Finding the strain along [001] under uniaxial stress at which C (diamond) reaches a target maximum zone-centre phonon frequency without LO shift

In this protocol the strain along [001] under uniaxial stress is varied until the maximum zone-centre phonon frequency without LO shift of C (diamond), calculated with PBE in VASP, matches 1266 cm⁻¹ within 2 cm⁻¹. Only the settings 0, +1.5, +3 and +4.5 % are admissible in the runs, which means that the search proceeds over these values alone.

The first run, at 0 %, gives 1291 cm⁻¹.

The extreme setting used in the first run produced a value that was too high, which leaves only one side of the range open. The run with +1.5 % follows and gives 1279 cm⁻¹.

The linear estimate from the last two runs places the target at roughly +3.1 %, so the next run is made at +3 %, the nearest setting available. It gives 1266 cm⁻¹.

With this value inside the tolerance, the search is complete after three runs.